# Screening crystals of space group Cmmm that contain sulfur for a target mean nearest-neighbour distance

Here we look for a crystal among 15 crystals of space group Cmmm that contain sulfur with a mean nearest-neighbour distance of 2.35 Å, within 0.02 Å, calculating the mean nearest-neighbour distance with PBE in VASP 6.6.1 candidate by candidate.

The mean atomic mass of each candidate is already known and listed below.

<table>
<tr><th>candidate</th><th>mean atomic mass (u)</th></tr>
<tr><td>VCrS2O2</td><td>33</td></tr>
<tr><td>Ta2MoS8</td><td>65</td></tr>
<tr><td>TaBiS4</td><td>86</td></tr>
<tr><td>Te2SO9</td><td>36</td></tr>
<tr><td>NbCrS2O2</td><td>40</td></tr>
<tr><td>TaNb2VS8</td><td>56</td></tr>
<tr><td>HfTiS2O2</td><td>54</td></tr>
<tr><td>Ga4Te3S</td><td>87</td></tr>
<tr><td>NbInS2O2</td><td>51</td></tr>
<tr><td>TaSO</td><td>76</td></tr>
<tr><td>NbWS4</td><td>67</td></tr>
<tr><td>MoSO</td><td>48</td></tr>
<tr><td>TaCrS2O2</td><td>55</td></tr>
<tr><td>NbFeS4</td><td>46</td></tr>
<tr><td>ZrTi3S8</td><td>41</td></tr>
</table>

Among crystals of space group Cmmm that contain sulfur, a higher mean atomic mass has mostly gone with a larger mean nearest-neighbour distance in earlier results. That is a useful guide for picking the next candidate.

Starting with NbFeS4, the calculation gives 2.30 Å.

That is too low, so the next candidate has a higher mean atomic mass: NbInS2O2, with 51 u. It gives 2.17 Å.

With NbInS2O2, the result went the wrong way. The mean atomic mass alone does not decide the outcome, and the search carries on. To bring the value up, a crystal with a higher mean atomic mass is needed. NbWS4, with a mean atomic mass of 67 u, gives 2.40 Å.

A straight line through the last two results puts the target at a mean atomic mass of about 64 u. Of the candidates left, Ta2MoS8 comes nearest, at 65 u, and gives 2.34 Å.

That is close enough to 2.35 Å, which makes this the crystal the search was after.